Among 12 films that contain aluminium, one with an electron affinity of 4.28 eV to within 0.03 eV is sought. Candidates are calculated one after another, using RPBE in GPAW. The calculations used structures previously relaxed with PBE. Earlier calculations give the following values of band gap for the candidates.

| candidate | crystal structure | film | band gap (eV) |
|---|---|---|---|
| AlIn2AsP2(11-20) | P3m1 | 8.3 Å | 1.486 |
| Al2Ga2AsP3(010) | Cm | 9.8 Å | 1.630 |
| AlAs(110) | zinc blende | 10.1 Å | 0.861 |
| Al3Sb2P(100) | I-4m2 | 10.6 Å | 0.452 |
| Al3AsP2(100) | Pmn2_1 | 3.9 Å | 2.209 |
| GaAlSb2(11-20) | P3m1 | 11.0 Å | 0.991 |
| AlGaB2N4(11-20) | P3m1 | 5.8 Å | 2.074 |
| GaAlN2(11-20) | P3m1 | 7.9 Å | 2.107 |
| Al5GaAs4P2(010) | Cm | 12.0 Å | 1.125 |
| Al2PN(11-20) | R3m | 6.9 Å | 1.430 |
| InAlN2(11-20) | – | 7 Å, Al at the surface | 1.102 |
| AlCuTe2(110) | I-42d | 10.8 Å | 0.988 |

The selection relies on a trend seen in earlier results for films that contain aluminium: a larger band gap mostly accompanies a smaller electron affinity. Starting with GaAlN2(11-20), the calculated electron affinity is 3.43 eV. The result is too low. The next candidate therefore has a smaller band gap: AlCuTe2(110), at 0.988 eV, which gives 3.97 eV. Since the value falls short of the target, the search moves to a smaller band gap and takes Al3Sb2P(100) (0.452 eV). Its result is 4.31 eV. With this result the target of 4.28 eV is met within the tolerance, and the search among the crystals ends here.